### Thickness of a film with (110) faces needed for a chosen mean nearest-neighbour distance in GaP (zinc blende)

This search uses WC in GPAW 26.7.0 to find out at which thickness of a film with (110) faces the mean nearest-neighbour distance of GaP (zinc blende) comes to 2.3632 Å, within 0.0010 Å. Runs can be done only at 3.8, 9.6, 15.4 and 21.1 Å, and at no other settings.

The search opens with a run at 9.6 Å. The result is 2.3565 Å. The result falls short of the target. To see which way to go, a second run at 15.4 Å follows, giving 2.3603 Å. Since the last step helped but fell short, we continue to 21.1 Å. The result is 2.3638 Å. That is within tolerance of the target, so the search stops here after three runs.